This search concerns AlGaO3 (C2/m). We want the biaxial strain in the (010) plane at which its minimum direct gap is 3.21 eV, within 0.02 eV. All runs use PBEsol in VASP. Structure relaxation was a separate step. It used another method, PBE. You can run the calculation at 0, +1.2, +2.4 and +3.6 %, but at no other setting.

We start at +1.2 %. The result is 3.10 eV.

The value is too low. We do not yet know the direction. A second run at +2.4 % gives 2.96 eV.

A linear estimate from the last two runs gives about +0.3 %. The nearest setting available is 0 %. There we get 3.22 eV.

This is close enough to 3.21 eV. We stop after three runs.